### Finding a crystal with a chosen change in volume per atom among point defects in crystals that contain tungsten

The search looks among 14 point defects in crystals that contain tungsten for one with a change in volume per atom of -1.75 %, to within 0.20 %. Candidates are calculated one after the other with PBE+D3(BJ) in GPAW 26.7.0.

Earlier calculations provide the distance to the site's neighbours for all candidates, shown in the table.

```
candidate,crystal structure,defect,mean distance to neighbours (Å)
WS2,P6_3/mmc,"Cl-doped, cell of 24 atoms",2.5123
VW3Se4S4,P-6m2,25% I,2.8270
W2TeS3,P3m1,"P-doped, cell of 24 atoms",2.4397
Ta2WMoS8,Pmm2,12.5% Cl,2.4968
WMoSe2S2,P3m1,"Cl-doped, cell of 24 atoms",2.5057
WSeS,P-3m1,25% P,2.4311
WMo3Te8,Pm,12.5% Sb,2.8140
W3MoTe4Se4,Pmm2,12.5% Bi,2.8655
WMoTe2S2,P3m1,"Bi-doped, cell of 24 atoms",2.8608
NbWSe4,P-6m2,"In-doped, cell of 24 atoms",2.6984
WMoTeS3,P3m1,"V-doped, cell of 24 atoms",2.5005
WMoTe2Se2,P-6m2,"P-doped, cell of 24 atoms",2.4339
NbWTeSe3,P3m1,"Sb-doped, cell of 24 atoms",2.7420
NbW3Se8,Pmm2,"Mo-doped, cell of 24 atoms",2.5372
```

For point defects in crystals that contain tungsten, earlier results suggest that the change in volume per atom is mostly larger where the distance to the site's neighbours is larger. The choice of candidates follows this trend. First, V-doped WMoTeS3 is calculated. Its change in volume per atom is -0.46 %. Since the value is too high, the search turns to a smaller distance to the site's neighbours, choosing WSeS with 25% P (2.4311 Å). It gives -2.57 %. A linear estimate places the target at a distance to the site's neighbours of about 2.4581 Å. The nearest candidate still available is P-doped W2TeS3, with 2.4397 Å, and its result is -0.72 %. The result is above the target. The next candidate, P-doped WMoTe2Se2, has a smaller distance to the site's neighbours of 2.4339 Å and gives -1.62 %. Since the value is within the tolerance, this crystal is the answer, and no further crystals need to be checked.